The task is to determine the biaxial strain in the (001) plane at which the density of ZrTi3Si3Ge (Pm) reaches 5.20 g/cm³, within 0.01 g/cm³. This is addressed by calculations with PET-OMat-S in UPET. Only the following settings can be evaluated: -2.25, -1.5, -0.75 and 0 %.

The starting point is -0.75 %. The result there is 5.12 g/cm³. At this stage the result is too low. It is known that stretching a crystal usually lowers its density. The search therefore moves to -2.25 %, where the value is 5.20 g/cm³. This is within the tolerance of the target, and the search ends.